I wanted to find the biaxial strain in the (0001) plane at which ZnCuS2 (P3m1) has a density of 4.164 g/cm³ (tolerance 0.008 g/cm³), so I ran VASP with PBE at several settings. I can't choose the setting freely. The runs can be done at 0, +1, +2 and +3 % and at no other values.

I began with +2 %, which gave 4.108 g/cm³. The last result was too low, and since stretching a crystal usually lowers its density, 0 % was the sensible next setting. That run gave 4.219 g/cm³.

Following a straight line through the last two results, I expected the target near +1.0 %. So I tried +1 %, the nearest setting, and got 4.163 g/cm³. With 4.163 g/cm³ at +1 %, the target of 4.164 g/cm³ is met. Altogether that was three runs.